**Tuning the mean nearest-neighbour distance of LiZnP (half-Heusler) by pressure**

Calculations with PBEsol, run in VASP, were set up to find the pressure at which the mean nearest-neighbour distance of LiZnP (half-Heusler) reached 2.40 Å, give or take 0.01 Å. Only a fixed set of settings was available for the simulations: 0, 3, 6, 9 and 12 GPa.

The first run, at 0 GPa, gave 2.46 Å.

With the current value too high, the search drew on a basic fact: pressure usually brings the atoms closer together. Following it, the next run was made at 3 GPa and gave 2.43 Å.

The last two runs, joined by a straight line, pointed to roughly 6.0 GPa. At 6 GPa, the closest setting on offer, the result was 2.40 Å.

This result fell within the tolerance, so no further runs were needed. In all, the search took three runs.